Which of 11 crystals that contain iodine has a density of 3.09 g/cm³, within 0.10 g/cm³? The density is computed one candidate at a time with WC in Quantum ESPRESSO 7.5. Candidates and their known mean atomic mass:

```
candidate  structure  mean atomic mass (u)
CsPbI3          Pnma                 144.2
InAgI2        I4/mcm                 119.1
La2I3Br3         P-6                 112.3
InTlAg2I4       I422                 130.3
BaSrIN           R3m                  91.5
CsI        rock salt                 129.9
NaAgIBr          R3m                  84.4
KI         rock salt                  83.0
CsBaI3          Pnma                 130.2
TlAgI2        I4/mcm                 141.5
In4I2BrCl         Cm                 103.6
```

The choice uses a trend from earlier results for crystals that contain iodine: where the mean atomic mass is higher, the density is mostly higher too. The first candidate is In4I2BrCl, with a density of 5.37 g/cm³. Too high. A lower mean atomic mass should help, so KI (83.0 u) comes next and yields 3.16 g/cm³. It matches 3.09 g/cm³, which ends the search after two runs.